Among 10 crystals of space group P-6, we look for one with a Young's modulus of 135.99 GPa, to within 3.00 GPa. Candidates are calculated one after another with SevenNet-0 in SevenNet. The following table lists the mean nearest-neighbour distance of each candidate, known from earlier calculations.

\begin{tabular}{lr}
\hline
candidate & mean nearest-neighbour distance (Å) \\
\hline
Ge3Sn3N8 & 1.9147 \\
Ta2VN3 & 2.0627 \\
TaNbN2 & 2.0921 \\
TiTa2Nb2MoN6 & 2.0724 \\
Ti3V3Si2Ge & 2.5077 \\
Hf3Co3SiGe2 & 2.5153 \\
Zr3Co3SiGe2 & 2.5406 \\
MgAuPt4 & 2.8183 \\
MgCdPt4 & 2.8306 \\
NaMgPt4 & 2.8092 \\
\hline
\end{tabular}

Earlier results for crystals of space group P-6 show that those with a larger mean nearest-neighbour distance mostly have a lower Young's modulus. This guides the choice of the next candidate.

First candidate: Ti3V3Si2Ge, with 140.07 GPa. Too high, so a larger mean nearest-neighbour distance is chosen: Zr3Co3SiGe2, at 2.5406 Å. Result: 135.00 GPa. The tolerance is met, and the search ends with this crystal.